Target: an ionisation energy of 4.32 eV (within 0.06 eV) among 11 films with (11-20) faces that contain nitrogen. Candidates are calculated one at a time with LDA using SIESTA. The geometries were relaxed with PBEsol prior to these calculations. The table lists the band gap of every candidate, taken from earlier calculations.

```
candidate         crystal structure    film  band gap (eV)
InAlN2(11-20)                   R3m   8.3 Å            0.9
GaInSbN(11-20)                 P3m1   3.9 Å            1.4
Y2ScAlN4(11-20)                 R3m   4.9 Å            0.3
AlB3N4(11-20)                  P3m1   4.0 Å            1.6
Sc2AlInN4(11-20)               R-3m   6.3 Å            0.7
AlGaAsN(11-20)                 P3m1  10.6 Å            0.3
ScGaN2(11-20)                   R3m   5.0 Å            1.2
AlBAsN(11-20)                   R3m   8.1 Å            0.6
InN(11-20)                 wurtzite   5.3 Å            0.4
AlGa2N3(11-20)                 P3m1   9.5 Å            2.0
ZnSiN2(11-20)                   R3m   4.6 Å            1.1
```

Earlier results for films with (11-20) faces that contain nitrogen show that those with a larger band gap mostly have a higher ionisation energy. This trend guides the choice of candidates, and it applies only to films with (11-20) faces that contain nitrogen. Starting with AlGa2N3(11-20), the calculated ionisation energy is 5.95 eV. The next candidate, Sc2AlInN4(11-20), has a smaller band gap of 0.7 eV and gives 4.27 eV. The search stops here, since this crystal meets the target. Total: two runs.